### Volume per atom of Al3InP4 (P-43m) as a function of biaxial strain in the (001) plane

The task: find the biaxial strain in the (001) plane at which the volume per atom of Al3InP4 (P-43m) comes to 21.78 Å³, within 0.02 Å³. The runs use PBE+D3 in CP2K. Each run must use one of the listed settings. These are -0.5, 0, +0.5 and +1 %.

The first run, at +1 %, gives 21.98 Å³.

Our value is too high. Because stretching a crystal usually gives it more volume, the search moves toward 0 %. That run gives 21.77 Å³.

That is close enough to 21.78 Å³. The search stops after two runs.

For exactly 21.78 Å³, interpolation between runs gives about +0.048 %.